## Target ionisation energy among films with (001) faces that contain germanium

The question here is which of the 11 films with (001) faces that contain germanium comes to an ionisation energy of 4.4 eV, to within 0.1 eV. Calculations are done one candidate at a time, with PBEsol in Quantum ESPRESSO 7.5.

Values of band gap from earlier calculations are listed for every candidate below.

| candidate | crystal structure | film | band gap (eV) |
|---|---|---|---|
| Al4GeO8(001) | C2/m | 15.1 Å | 2.1 |
| Ti2GeO6(001) | C2 | 5.9 Å | 3.4 |
| ZrGeSeO3(001) | – | 10 Å, Se at the surface | 0.3 |
| SiGeO4(001) | P-42_1m | 11.1 Å | 1.0 |
| Ge(001) | diamond | 17.1 Å, H-capped | 0.6 |
| Ge2SnO6(001) | C2/c | 5.3 Å | 1.3 |
| Ge2Sn(001) | C2/m | 16.2 Å, H-capped | 0.1 |
| GeO2(001) | P4_12_12 | 12.6 Å | 2.1 |
| Al2Ga2GeO8(001) | C2/m | 7.6 Å | 1.3 |
| Hf3Ge2O10(001) | – | 8 Å, Ge at the surface | 2.6 |
| Al2Ge2O7(001) | C2/c | 9.1 Å | 3.4 |

The choice was guided by earlier results for films with (001) faces that contain germanium: where the band gap is larger, the ionisation energy is mostly higher as well. The search begins with Al2Ga2GeO8(001), whose ionisation energy comes out at 6.8 eV. Too high. Moving to a smaller band gap, the search takes Ge2Sn(001), at 0.1 eV, which returns 4.4 eV. As this is close enough to the target of 4.4 eV, no further crystals were examined.